Using r2SCAN in VASP 6.6.1, we search for the biaxial strain in the (001) plane at which the volume per atom of Hf5NbC6 (C2/m) equals 12.44 Å³ to within 0.03 Å³. We should keep in mind that runs are possible only at -1.2, 0, +1.2 and +2.4 %.

Our first run is made at −1.2 % and returns 11.98 Å³. We know that stretching a crystal usually gives it more volume. With the current value too low, this points us toward 0 %, and the run there gives 12.20 Å³.

The straight line through the two most recent runs crosses the target at about +1.3 %. Taking the closest available setting, +1.2 %, we find 12.42 Å³. That falls within the tolerance, so no further runs are needed, and the search is complete after three runs.

The following table brings together the runs from the preceding discussion, arranged in the order in which they were done.

| strain (%) | volume per atom (Å³) |
|---|---|
| −1.2 | 11.98 |
| 0 | 12.20 |
| 1.2 | 12.42 |